Going through films with (10-10) faces to match an electron affinity

Here we have 12 films with (10-10) faces, and we want the one whose electron affinity is 3.467 eV, give or take 0.100 eV. The electron affinity of each candidate gets calculated with PBEsol in SIESTA 5.4.2, one after the other. So we start from what earlier calculations give for the band gap of each candidate:

| candidate | crystal structure | film | band gap (eV) |
|---|---|---|---|
| SnPb2Te2Se(10-10) | P-3m1 | 7.7 Å | 0.6 |
| Sr2MgH6(10-10) | – | 9 Å, H at the surface | 2.0 |
| Li3N(10-10) | P6/mmm | 12.5 Å | 1.0 |
| ZnTe(10-10) | – | 11 Å, Te at the surface | 1.9 |
| Sr2MgH5I(10-10) | – | 9 Å, I at the surface | 1.8 |
| BaCl2(10-10) | P-62m | 6.9 Å | 5.4 |
| CdTe(10-10) | wurtzite | 11.9 Å | 1.4 |
| Sn(10-10) | P6_3/mmc | 4.0 Å, H-capped | 1.4 |
| Ge(10-10) | P6_3/mmc | 10.4 Å, H-capped | 0.8 |
| ScIn3N4(10-10) | – | 12 Å, Sc at the surface | 0.9 |
| InN(10-10) | wurtzite | 6.2 Å | 0.8 |
| Cs3BrCl2(10-10) | P-3m1 | 8.6 Å | 3.8 |

We can lean on earlier results here. For films with (10-10) faces, a larger band gap mostly comes with a smaller electron affinity. The search opens with Sr2MgH6(10-10), with an electron affinity of 0.530 eV. Below the target. Next is SnPb2Te2Se(10-10), whose band gap is smaller at 0.6 eV, giving 4.153 eV. A linear estimate from the last two results suggests a band gap of roughly 0.9 eV. The nearest remaining candidate is ScIn3N4(10-10), with 0.9 eV, and it gives 2.493 eV. This undershoots. The search turns to Ge(10-10), whose band gap is smaller at 0.8 eV. The result is 3.374 eV. Here we have it: this crystal is the one we wanted.